Which biaxial strain in the (0001) plane gives B6PN5 (R3) the mean nearest-neighbour distance we want?

At which biaxial strain in the (0001) plane does the mean nearest-neighbour distance of B6PN5 (R3) reach 1.5843 Å, to within 0.0020 Å? Calculations with PET-OMat-S in UPET can answer that. The calculations can only be run at a fixed set of settings: -3.6, -2.4, -1.2 and 0 %.

At 0 %, the starting point, the result is 1.6159 Å. It is well established that stretching a crystal usually moves its atoms apart. Given that the current value is too high, -1.2 % is the natural next choice, and it yields 1.6006 Å.

Going by a straight line through the last two runs, the target should be near -2.5 %. The nearest setting, -2.4 %, produces 1.5849 Å. That meets the target within the tolerance, so no further runs are needed.